**Search among films with (110) faces for a wanted electron affinity**

Using GPAW with PW91, the electron affinity was computed candidate by candidate to find which of 9 films with (110) faces comes to 4.672 eV within 0.080 eV. All crystal structures were relaxed beforehand with PBE. Listed below is the band gap for each candidate, as known from earlier calculations.

| candidate | crystal structure | film | band gap (eV) |
|---|---|---|---|
| ZnSiP2(110) | I-42d | 9.6 Å | 1.015 |
| Li2O(110) | antifluorite | 4.9 Å | 2.982 |
| Ga2AsP(110) | Pmc2_1 | 6.9 Å | 1.360 |
| Zn3SO2(110) | Cmc2_1 | 10.4 Å | 1.678 |
| SiGe(110) | zinc blende | 4.0 Å, H-capped | 2.265 |
| AgGaS2(110) | I-42d | 4.1 Å | 2.416 |
| Cs2PbCl6(110) | Fm-3m | 15.3 Å | 1.392 |
| CdS(110) | zinc blende | 16.8 Å | 1.359 |
| ScPO4(110) | I4_1/amd | 9.4 Å | 4.083 |

Earlier results for films with (110) faces show that those with a larger band gap mostly have a smaller electron affinity. This trend guided the choice of candidates.

1. To begin, ScPO4(110) is taken, giving an electron affinity of 3.818 eV.
2. Since the value falls short, a candidate with a smaller band gap comes next. That is Li2O(110) (2.982 eV), which gives 1.749 eV.
3. Against the expectation from the band gap, Li2O(110) moves the result away from the target, showing that other factors matter as well. Since the value is below the target, the next choice is ZnSiP2(110), whose band gap is smaller at 1.015 eV. The result is 4.617 eV.

Because this result lies within the tolerance, this crystal is the one sought, identified after three runs.